At which share of S replaced by Se does the bulk modulus of CdS (zinc blende) reach 59.80 GPa, within 0.40 GPa? I answer this with PET-OMAD-S calculations in UPET 0.3.1. In this workflow I am limited to the settings 0, 25, 50, 75 and 100 %.

The first run, at 50 %, gives 54.97 GPa. Too low so far. I need a second point to see the direction, and the run at 25 % gives 57.86 GPa.

A straight line through the last two runs reaches the target at about 8 %. The nearest available setting is 0 %, which gives 60.03 GPa. With that, the target is met and no further runs are needed.